This section searches 11 crystals of space group R32 for a band gap of 2.32 eV, with a tolerance of 0.20 eV. The band gap of each candidate is computed in turn with VASP 6.6.1 at the AM05 level. The geometries were taken from earlier relaxations with PBEsol.

Known values of mean atomic mass for each candidate are given in the table.

```
candidate,mean atomic mass (u)
LaAl2PbO6,49.61
LaYAl2O6,37.78
SrSc2ZrO6,36.48
SrSc2SnO6,39.22
LaTi2PbO6,53.78
YTlO3,68.26
YAuO3,66.77
Pd6TeSe5,96.75
AlGaO3,28.94
SrSc2HfO6,45.20
YGaO3,41.33
```

Among crystals of space group R32, a higher mean atomic mass has mostly gone together with a smaller band gap in earlier results, and the choice was made accordingly.

The first candidate is YAuO3, with a band gap of 0.00 eV.

The value is under the target. Next is YGaO3, whose mean atomic mass is lower, at 41.33 u. The result is 3.25 eV.

From the last two results, a linear estimate gives roughly 48.61 u for the mean atomic mass. The candidate left that comes nearest is LaAl2PbO6 (49.61 u). It gives 0.00 eV.

A straight line through the last two results puts the target at a mean atomic mass of about 43.70 u. Of the crystals left, SrSc2HfO6 comes nearest, at 45.20 u, and gives 2.89 eV.

Based on the results and the rule used to guide the search, the crystal sought should have a mean atomic mass between 45.20 u and 49.61 u. None of the remaining candidates falls within these limits, so the search was stopped. The nearest value came from SrSc2HfO6 (2.89 eV).